The question addressed was at which biaxial strain in the (0001) plane the volume per atom of SiC (wurtzite) attains 10.62 Å³, within 0.02 Å³. It was answered by PBE calculations performed with ABINIT. Calculations can be performed only at the following settings: -0.75, 0, +0.75 and +1.5 %.

The first run, at 0 %, gave 10.48 Å³. A value that is too low has been obtained up to this point. Since stretching a crystal usually gives it more volume, the setting +0.75 % is selected next, and the result is 10.63 Å³. The tolerance is met, and the search is concluded with two runs in total.